### Screening of sheets that contain tin by band gap

Candidates: 9 sheets that contain tin. Wanted: a band gap of 1.100 eV, tolerance 0.070 eV. The band gap is computed candidate by candidate with PBE+D3(BJ) in CP2K. Table of mean nearest-neighbour distances, one per candidate, from earlier calculations:

| candidate | form | mean nearest-neighbour distance (Å) |
|---|---|---|
| GeSn3S8 | 2 layers | 2.53 |
| SnS2 | 3 layers | 2.60 |
| Ge3SnC4 | single layer | 1.90 |
| GeSnC2 | single layer | 1.92 |
| Sn2SeS3 | single layer | 2.63 |
| Sn4Te4SeS3 | single layer | 2.74 |
| GeSn3C4 | single layer | 1.97 |
| SnPbAs2 | single layer | 2.68 |
| Sn2Te2SeS | single layer | 2.75 |

For sheets that contain tin, earlier results link mean nearest-neighbour distance and band gap. A larger mean nearest-neighbour distance mostly means a smaller band gap. The next candidate is chosen on that basis. The first candidate is GeSnC2. Its band gap comes out as 1.789 eV. Too high. So the next pick has a larger mean nearest-neighbour distance. GeSn3S8, with 2.53 Å, gives 1.124 eV. The target was 1.100 eV. This crystal meets it. No further candidates are needed.